### Locating the share of Sr replaced by Ca that gives Sr2HgSn (I4/mmm) a chosen density

This brief seeks the share of Sr replaced by Ca that brings the density of Sr2HgSn (I4/mmm) to 5.921 g/cm³ within 0.020 g/cm³, using PBE in the unnamed plane-wave code. The choice of setting is confined to 0, 25, 50, 75 and 100 %.

First run: 6.100 g/cm³ at 25 %. This is too high, and one run does not show which way to move, so a second run is made at 75 %. It gives 5.923 g/cm³. That meets the target of 5.921 g/cm³ within the tolerance, and the search stops after two runs.